For Sb2TeS2 (I4/mmm), the aim was to find the pressure at which the volume per atom came to 24.2 Å³, to within 0.1 Å³. This was done by calculations with SevenNet-0, using SevenNet. No settings other than 0, 1, 2 and 3 GPa could be used for the runs.

Starting at 0 GPa, the calculation gave 25.3 Å³. The value obtained so far was too high. Since pressure lowers the volume per atom, the next run used 2 GPa, which gave 24.5 Å³.

By a linear estimate through the last two points, the target lay at about 2.8 GPa. At 3 GPa, the nearest setting that could be used, the result was 24.2 Å³. This result met the target of 24.2 Å³ within the tolerance, which ended the search after three runs.